**Hf4CN3 (I4/mmm): mean nearest-neighbour distance against pressure**

Which pressure brings the mean nearest-neighbour distance of Hf4CN3 (I4/mmm) to 2.227 Å? We accept results within 0.002 Å. Each run is done with VASP 6.6.1 at the r2SCAN level. Runs can be done at 0, 4, 8, 12 and 16 GPa and nowhere else. Any answer has to come from one of these settings.

Starting point: 4 GPa. This gives 2.244 Å. The search stands at a value that is too high. It is known that pressure usually brings the atoms closer together. Following that, the next setting is 8 GPa. It gives 2.235 Å. The last two runs suggest, by a straight line, a setting of about 11.6 GPa. The closest we can use is 12 GPa. It gives 2.227 Å. This matches 2.227 Å within the tolerance. No further runs are needed.

All runs from this page are collected here. They appear in the order they were made.

```
pressure (GPa)  mean nearest-neighbour distance (Å)
4                                             2.244
8                                             2.235
12                                            2.227
```